This search aimed to find, among 11 crystals that contain aluminium, one whose minimum direct gap came within 0.2 eV of 1.7 eV. Each candidate was calculated in turn with G0W0@PBEsol using VASP 6.6.1. The crystal structures had been relaxed with PBEsol before these calculations were made.

The mean atomic mass of each candidate was already known and is listed in the following table.

```
candidate	structure	mean atomic mass (u)
AlBN2	P3m1	16.5
AlBN2	P-4m2	16.5
GaAl3As4	P-43m	56.3
YAl3Ga2N6	P3m1	32.8
AlIn3O6	R3	46.7
AlGa3P4	P3m1	45.0
AlGaIn2O6	R3	42.2
ScAl2BiO6	P-3m1	40.4
LaAlO3	Imma	42.8
Sc2AlGaO6	R3	28.3
Al4As3P	Pm	45.5
```

Earlier results for crystals that contain aluminium showed that those with a higher mean atomic mass mostly had a smaller minimum direct gap, and this guided the choice of candidates.

For the first candidate, ScAl2BiO6, the calculation gave a minimum direct gap of 3.6 eV.

This was too high, so a crystal with a higher mean atomic mass was tried next: GaAl3As4, with a mean atomic mass of 56.3 u. It gave 1.8 eV.

This was the crystal that had been sought, and the search ended there.